There are 11 elemental crystals to choose from. The target is a Young's modulus of 167.1 GPa, with a tolerance of 6.0 GPa. The candidates are calculated one after another with AM05 in VASP 6.6.1. The table below lists the mean nearest-neighbour distance of each candidate. These values come from earlier calculations.

\begin{tabular}{lrr}
\hline
candidate & structure & mean nearest-neighbour distance (Å) \\
\hline
Ca & fcc & 3.88 \\
Ag & fcc & 2.87 \\
Al & fcc & 2.83 \\
Sb & Pm-3m & 3.06 \\
Ti & P6/mmm & 2.67 \\
Sn & Pm-3m & 3.03 \\
Hf & P6/mmm & 2.91 \\
Sn & I4/mmm & 3.25 \\
K & fcc & 4.72 \\
Rh & fcc & 2.67 \\
Au & fcc & 2.88 \\
\hline
\end{tabular}

The choice of candidate follows earlier results. For elemental crystals, the Young's modulus mostly falls as the mean nearest-neighbour distance rises. The first candidate is Ca. Its Young's modulus comes out as 22.0 GPa. The last result is below the target. So I looked for a smaller mean nearest-neighbour distance. Sn (I4/mmm) has a mean nearest-neighbour distance of 3.25 Å and gives 37.3 GPa. This result is too low. So the next candidate should have a smaller mean nearest-neighbour distance. I chose Ti, with a mean nearest-neighbour distance of 2.67 Å. It gives 165.4 GPa. This crystal meets the target. No further candidates need to be checked.